This study searches 11 crystals of four elements for a volume per atom of 34.1 Å³ within 0.8 Å³. Each candidate is evaluated in turn with MACE-MPA-0 as implemented in MACE 0.3.16.

The mean atomic mass, already known for every candidate, is listed below.

```
candidate    structure  mean atomic mass (u)
Al2In6Te7S        Amm2                104.26
Ca3Ti2SnO9        Cmmm                 31.91
CdHg3Te3S         Pmm2                141.13
ScNbPb2O6        Fm-3m                 64.83
CaLi2ZrAs4        P4mm                 55.61
BaCaRu2O6        Fm-3m                 47.55
TiCo2SnO6           R3                 38.04
GaInCuO4          Imma                 44.58
La2LuTaO7         Cmmm                 67.79
Ti2TaAl3Co6       Pmm2                 59.27
Al2Ga4SbAs5       P3m1                 69.10
```

Earlier results for crystals of four elements indicate that those with a higher mean atomic mass mostly also have a larger volume per atom, and this trend guides the choice of candidates. For the first candidate, Al2Ga4SbAs5, the calculated volume per atom is 24.5 Å³. With the value too low, a higher mean atomic mass is sought, and Al2In6Te7S (104.26 u) is selected. It returns 32.1 Å³. The result is below the target, so CdHg3Te3S, with a higher mean atomic mass of 141.13 u, is calculated next and gives 34.4 Å³. As this matches the target within the tolerance, the crystal sought has been found and the search terminates.